# Setting the band gap of ZnCdSeS (P3m1) by varying the strain along [0001] under uniaxial stress

The aim here is to find the strain along [0001] under uniaxial stress at which the band gap of ZnCdSeS (P3m1) comes to 1.153 eV, within 0.006 eV. Each step is an LDA calculation run in GPAW. Calculations are available only at -3.6, -2.4, -1.2 and 0 %, so the answer has to be one of these settings.

We begin at 0 % and obtain 1.048 eV.

The first run used a setting at the end of the available range, and its result was too low. Only settings on one side therefore remain, and the next to try is −2.4 %, which gives 1.155 eV.

We have thus reached 1.153 eV within the tolerance, and the search finishes here.